## Target volume per atom of K2GeAs2 (Ibam): search over biaxial strain in the (001) plane

Runs with PBEsol in GPAW determine at which biaxial strain in the (001) plane the volume per atom of K2GeAs2 (Ibam) comes to 30.9 Å³, within 0.1 Å³. No settings other than 0, +1, +2 and +3 % are available for runs.

A first run at 0 % yields 30.2 Å³. The current value is too low. It is known that stretching a crystal usually gives it more volume. The next setting is therefore +1 %, giving 30.7 Å³.

Going further, to +3 %, gives 31.8 Å³. The target is enclosed by the runs at +1 % and +3 %. The run at +2 % yields 31.2 Å³. The search ends without a match. The results for +1 % and +2 %, which are neighbours, bracket 30.9 Å³, yet both fall outside the tolerance. The closest is +1 % at 30.7 Å³, and linear interpolation puts the target near +1.4 %.